Screening crystals with the Heusler structure that contain molybdenum for a specified maximum zone-centre phonon frequency without LO shift

The question is which of 11 crystals with the Heusler structure that contain molybdenum reaches a maximum zone-centre phonon frequency without LO shift of 316.82 cm⁻¹ to within 3.00 cm⁻¹. Candidates are calculated one after another with PBEsol in Quantum ESPRESSO.

For each candidate, the volume per atom is already available from previous calculations, as follows.

```
candidate  volume per atom (Å³)
Ti2PtMo                   14.97
Ti2NiMo                   14.04
RuWMo2                    15.00
TiNbMo2                   15.77
Ti2IrMo                   14.70
TiTaMo2                   15.79
Al2NiMo                   13.34
AlRu2Mo                   13.85
Ti2AlMo                   15.51
NbWMo2                    15.83
TaNbMo2                   16.27
```

Within crystals with the Heusler structure that contain molybdenum, the volume per atom and the maximum zone-centre phonon frequency without LO shift have so far tended to move in opposite directions, those with a larger volume per atom mostly having a lower maximum zone-centre phonon frequency without LO shift. This informs the selection.

The first candidate is NbWMo2, and its maximum zone-centre phonon frequency without LO shift comes out at 251.00 cm⁻¹. The result falls short of the target. The next candidate therefore has a smaller volume per atom: Ti2IrMo (14.70 Å³), which gives 279.66 cm⁻¹. Below target. Next: AlRu2Mo, smaller volume per atom (13.85 Å³). Result: 317.64 cm⁻¹. This crystal meets the target of 316.82 cm⁻¹, which concludes the search after three runs.